At which pressure does the volume per atom of Sc2Ge2Te3S2 (Cm) reach 26.521 Å³, within 0.100 Å³? I answer this question with PBE calculations in VASP 6.6.1. I can only run the calculation at the following settings: 0, 1.5, 3 and 6 GPa.

I begin at 3 GPa, which gives 24.812 Å³. My result is too low at this point. Since pressure lowers the volume per atom, the next setting should be 0 GPa. It gives 26.507 Å³. This is within the tolerance, so the search ends here.